For InP (zinc blende), I searched for the share of P replaced by Sb that gives a longitudinal speed of sound of 3.97 km/s within 0.06 km/s, using PBEsol in VASP 6.6.1. The setting can only take the values 0, 25, 50, 75 and 100 %.

At 0 % the result is 4.77 km/s. Too high at the extreme setting means the remaining settings are all on one side. The next run uses 25 % and returns 4.33 km/s. From a linear estimate the target lies at about 45 %, so next is 50 %, the closest available. It gives 4.00 km/s. The target was 3.97 km/s, and this result is within the tolerance, which ends the search.

The table below lists every run from this procedure in the order it was carried out.

| share replaced (%) | longitudinal speed of sound (km/s) |
|---|---|
| 0 | 4.77 |
| 25 | 4.33 |
| 50 | 4.00 |